The search covers 12 crystals with the rock-salt structure. For each candidate, VASP calculates the volume per atom with RPBE. The target is 27.39 Å³, with a tolerance of 0.90 Å³. The mean atomic mass of every candidate is already known and is listed below.

```
candidate,mean atomic mass (u)
PbTe,167.4
TaB,95.9
SnTe,123.2
TaC,96.5
GeTe,100.1
LaN,76.5
HfC,95.3
LaP,84.9
NbN,53.5
CdTe,120.0
TiN,30.9
ScBi,127.0
```

The choice of candidates is guided by earlier results for crystals with the rock-salt structure. In these, the volume per atom is mostly larger when the mean atomic mass is higher.

The first calculation is for NbN. The volume per atom is 10.93 Å³.

The value is too low. CdTe is calculated next, because its mean atomic mass of 120.0 u is higher. The result is 30.03 Å³.

From the two latest results, a linear estimate puts the target at a mean atomic mass of 110.8 u. The next candidate is GeTe, whose mean atomic mass is 100.1 u. The calculation gives 28.00 Å³.

The sought crystal has been found. No further candidates are checked.